### Searching crystals that contain lanthanum for a target formation energy

Goal: find, among 11 crystals that contain lanthanum, a crystal whose formation energy is −0.80 eV/atom within 0.10 eV/atom. Calculations use LDA in GPAW 26.7.0, one candidate at a time.

From earlier runs, the volume per atom of each candidate is as follows.

```
candidate   structure  volume per atom (Å³)
KLaS2            R-3m                 27.06
LaH2         fluorite                 14.30
LaMn2BiSb        P3m1                 24.35
LaYSc2O6        P-3m1                 13.61
LaPd2Pb        P4/mmm                 20.87
Ba2LaSbS6       Fm-3m                 26.52
LaPd3      Cu3Au type                 17.46
La2ScAlO6      P4/mmm                 11.60
LaNbO4          P-4m2                 11.97
La2YNbO7         Ama2                 13.55
LaScO3           P3m1                 13.15
```

Among crystals that contain lanthanum, a larger volume per atom has mostly gone with a higher formation energy in earlier results, so the choice is made with that in mind. Starting with LaNbO4, the result is −3.20 eV/atom. Since this falls short, a candidate with a larger volume per atom is chosen: LaPd2Pb (20.87 Å³), which returns −0.55 eV/atom. Too high. Next is LaH2, which has a smaller volume per atom (14.30 Å³), giving −0.75 eV/atom. That matches the target within tolerance, and the search ends with this crystal.